To find which of 16 crystals of three elements reaches a maximum zone-centre phonon frequency without LO shift of 217 cm⁻¹ within 20 cm⁻¹, the maximum zone-centre phonon frequency without LO shift is calculated for one candidate after another with PET-MAD-S 1.6 in UPET. Earlier calculations give the bulk modulus of each candidate:

| candidate | bulk modulus (GPa) |
|---|---|
| Pd3Pb2As (R-3m) | 102.43 |
| ZrVSi2 (P2_1/m) | 150.53 |
| Si2Sn3C3 (Pm) | 114.11 |
| Zn5Te2Se3 (Imm2) | 54.01 |
| GeSnPb2 (Pmm2) | 40.58 |
| GeSn4C (Imm2) | 60.10 |
| TiVSi2 (R-3m) | 126.79 |
| NbMoC2 (P4/mmm) | 263.05 |
| GePb5C4 (Imm2) | 71.00 |
| Y2BiP3 (P-6m2) | 78.30 |
| BaLaAg4 (F-43m) | 49.87 |
| ScTiN2 (Pmmn) | 237.89 |
| Ti2NbN3 (C2/m) | 259.30 |
| Pt2SiSn (Pmc2_1) | 85.39 |
| YSc2F9 (Cmmm) | 88.75 |
| ZnHg4S5 (I-4m2) | 58.23 |

Earlier results for crystals of three elements show that those with a higher bulk modulus mostly have a higher maximum zone-centre phonon frequency without LO shift. This guides the choice. For BaLaAg4, the first candidate, the maximum zone-centre phonon frequency without LO shift comes out as 148 cm⁻¹. Since the value is below the target, a candidate with a higher bulk modulus follows: Y2BiP3, at 78.30 GPa. Result: 296 cm⁻¹. The straight line through the last two results reaches the target at a bulk modulus of about 63.12 GPa, and GeSn4C (60.10 GPa) is closest among those left. It gives 457 cm⁻¹. GeSn4C does not follow the rule of thumb: its result moved away from the target. Other factors besides bulk modulus play a part. Since the value is above the target, a candidate with a lower bulk modulus follows: Zn5Te2Se3, at 54.01 GPa. Result: 226 cm⁻¹. It matches the target of 217 cm⁻¹. Search complete after four runs.